**Finding the pressure that gives Ge (diamond) a chosen minimum direct gap**

The target is a minimum direct gap of 0.46 eV for Ge (diamond), within 0.01 eV. The setting to vary is the pressure. Each run uses r2SCAN in GPAW. Only the following settings can be computed: 0, 0.5, 1 and 2 GPa.

We start at 0 GPa. The result is 0.33 eV.

An extreme setting was tried first. The value there is too low. Only one direction is left open. Setting 0.5 GPa is run next. It yields 0.40 eV.

From the last two runs, a straight line gives about 0.93 GPa. We take 1 GPa, the nearest setting. It returns 0.47 eV.

The target of 0.46 eV is met within the tolerance. The search stops here.